**Finding the biaxial strain in the (100) plane that gives Ta2VC3 (Immm) a wanted mean nearest-neighbour distance**

Here we search for the biaxial strain in the (100) plane that gives Ta2VC3 (Immm) a mean nearest-neighbour distance of 2.162 Å, within 0.002 Å, using PET-MAD-S 1.6 in UPET 0.3.1. The choice is limited to -2.4, -1.2, 0, +1.2 and +2.4 %, the only settings at which runs can be made.

A first run at −1.2 % gives 2.152 Å.

The value is too low. Since stretching a crystal usually moves its atoms apart, the next setting to try is 0 %, which gives 2.162 Å. This meets the target within the tolerance, and the search ends.